LiNbO3 (R3c): band gap controlled by pressure

The aim was to find the pressure for which the band gap of LiNbO3 (R3c) equals 3.475 eV within 0.008 eV. All runs used AM05 in SIESTA. The structures entering these calculations had been optimized with PBEsol. Calculations are available only at the following settings: 0, 4, 8 and 16 GPa.

An initial calculation at 0 GPa yields 3.382 eV.

A value below the target at the limiting setting restricted the search to the settings on the opposite side. Accordingly, 4 GPa was chosen for the second run, and it gave 3.436 eV.

A linear estimate from the last two results places the target near 6.9 GPa. At the closest available setting, 8 GPa, we obtain 3.476 eV.

The result is within the tolerance, so no further runs were required.

The table below summarizes all runs described above, in chronological order.

```
pressure (GPa)  band gap (eV)
0                       3.382
4                       3.436
8                       3.476
```